Which of 10 films with (10-10) faces that contain nitrogen has an electron affinity of 3.88 eV, within 0.08 eV? This is found by calculations with HSE06@PBE in GPAW 26.7.0, one candidate at a time. A separate method, PBE, was used earlier to relax the structures. Values of band gap from earlier calculations are available for all candidates. They are shown here.

```
candidate          crystal structure                     film  band gap (eV)
AlN(10-10)                  P6_3/mmc                   11.5 Å          2.882
BN(10-10)                   wurtzite                   11.1 Å          5.295
AlGa5N6(10-10)                  P31m                    4.8 Å          2.487
Ga3InN4(10-10)                     –  11 Å, In at the surface          1.385
AlGa2In3N6(10-10)               P31m                   10.1 Å          1.717
AlIn5N6(10-10)                  P31m                    5.3 Å          1.182
Al5GaN6(10-10)                  P31m                    4.7 Å          3.109
Al5InN6(10-10)                  P31m                    9.6 Å          3.580
In2AsN(10-10)                      –    8 Å, N at the surface          0.578
GaN(10-10)                         –  11 Å, Ga at the surface          2.635
```

For films with (10-10) faces that contain nitrogen, earlier results indicate that a larger band gap mostly goes with a smaller electron affinity. The candidates are chosen with this in mind.

First, AlN(10-10) is calculated. The result is 2.60 eV.

The result is too low. A smaller band gap is therefore sought. In2AsN(10-10) is chosen (0.578 eV), and it gives 4.56 eV.

The last two results are joined by a straight line. It meets the target near a band gap of 1.377 eV. So Ga3InN4(10-10) is taken, at 1.385 eV, and gives 4.21 eV.

A linear estimate points to a band gap of about 2.146 eV. Among the remaining crystals, AlGa5N6(10-10) is closest (2.487 eV). For it, 3.92 eV is found.

With this crystal, the search is complete after four runs.